The aim was to find the biaxial strain in the (001) plane for which the density of NbWO5 (Amm2) equals 6.074 g/cm³ within 0.020 g/cm³. All runs used PBE in CP2K. Calculations are available only at the following settings: -2.4, -1.2, 0, +1.2 and +2.4 %.

An initial calculation at 0 % yields 6.155 g/cm³. It is known that stretching a crystal usually lowers its density. As the value so far was too high, the search moved to +1.2 %, where the result was 6.062 g/cm³. The tolerance is thus satisfied, and the search terminates after two runs. Interpolated between the runs, exactly 6.074 g/cm³ would be attained at roughly +1.05 %.